Setting the mean nearest-neighbour distance of LiGaO2 (Pna2_1) by share of O replaced by S

Calculations with PBEsol in CP2K determine at which share of O replaced by S the mean nearest-neighbour distance of LiGaO2 (Pna2_1) reaches 2.3151 Å, to within 0.0200 Å. Only the settings 0, 25, 75 and 100 % can be computed.

The first run, at 75 %, gives 2.0577 Å. One run cannot show the direction for a value below the target. A run at 25 % is added and gives 1.9513 Å. The direction was wrong. At 100 %, on the other side, the value is 2.3118 Å. This matches the target within the tolerance. The search ends here, after three runs.